## Exercise: matching a mean nearest-neighbour distance within a set of crystals of space group R-3m

The task is to find, among 11 crystals of space group R-3m, a crystal whose mean nearest-neighbour distance is 2.62 Å within 0.02 Å. Each candidate is computed in turn with WC in SIESTA 5.4.2.

We start from the mean atomic mass, which is known for all candidates:

```
candidate   mean atomic mass (u)
V2AlC                         35
Cu6Pt                         82
Sc3Zn2GaO8                    33
MnFeCo3Pt3                   109
KBiO2                         70
NiAgO2                        50
Sc5Ga2N7                      33
MgZrN2                        36
NiPdO2                        49
Al4CdNi                       47
Co3Ge2S2                      55
```

To guide the choice, we use a trend from earlier results for crystals of space group R-3m: those with a higher mean atomic mass mostly have a larger mean nearest-neighbour distance.

To start, we take Sc5Ga2N7, which gives 2.20 Å. As the value falls short of the target, the next candidate should have a higher mean atomic mass. This is KBiO2, at 70 u, which gives 2.52 Å. Next, a linear estimate gives a mean atomic mass of about 82 u, and Cu6Pt, with 82 u, is the closest candidate left. It gives 2.52 Å. To bring the value up, the next candidate has a higher mean atomic mass: MnFeCo3Pt3 (109 u). It returns 2.62 Å. Here we have found the crystal in question, and no further run is needed.